For SnSeS (single layer), the biaxial strain in its plane is to be found at which the band gap equals 1.048 eV within 0.010 eV. Runs are made with PBEsol in SIESTA. The available settings are restricted to 0, +1.2, +2.4 and +4.8 %.

The first run, at +4.8 %, gives 1.140 eV.

The first run was made at an extreme of the available settings, and the value obtained was too high. Only the settings on one side therefore remain, and +1.2 % is taken next. It gives 0.992 eV.

On a straight line through the last two results the target lies near +2.6 %. This is approximated by +2.4 %, which gives 1.048 eV.

Agreement with the target within the tolerance is reached, and the search is closed, three runs having been made.